One candidate at a time, PBEsol calculations in VASP are used to find which of 11 crystals that contain antimony reaches a volume per atom of 10.36 Å³, to within 0.70 Å³.

Known mean atomic masses of the candidates:

| candidate | mean atomic mass (u) |
|---|---|
| Sr2NiCuSb2 (P-6m2) | 90.17 |
| Ga2SbP3 (P3m1) | 59.02 |
| Bi3Sb5 (R3m) | 154.47 |
| Ga2In3Sb5 (Cm) | 109.27 |
| Al2InSb3 (I-4m2) | 89.01 |
| LaAl2SbO6 (R32) | 41.06 |
| Al3GaSb4 (Cc) | 79.71 |
| Al3GaSb4 (I-42m) | 79.71 |
| In2SbP (P4/mmm) | 95.59 |
| Mg3Sb2 (P-3m1) | 63.29 |
| Co2Cu3AgSb2 (R3m) | 82.49 |

The selection was guided by earlier results for crystals that contain antimony, according to which those with a higher mean atomic mass mostly have a larger volume per atom.

1. For Sr2NiCuSb2, taken first, the volume per atom is found to be 24.99 Å³.
2. Since the result is too high, LaAl2SbO6 follows, its mean atomic mass being lower at 41.06 u. It gives 10.62 Å³.

This result meets the target of 10.36 Å³, so the crystal sought has been found, after two runs.